We ask at which thickness of a hydrogen-capped film with (010) faces the minimum direct gap of Si7Ge (Cmm2) reaches 1.819 eV, within 0.060 eV. PBE calculations in Quantum ESPRESSO answer this. Calculations are available only at 4.7, 9.5, 14.2 and 19 Å.

The search begins at 19 Å, with a result of 0.587 eV.

The search began at an end of the available settings. That result falls short of the target. The next candidate is 14.2 Å, on the only side left. It yields 0.702 eV.

This moves toward the target but falls short. At 4.7 Å, further on, the result is 1.848 eV.

The tolerance is met, and the search ends here.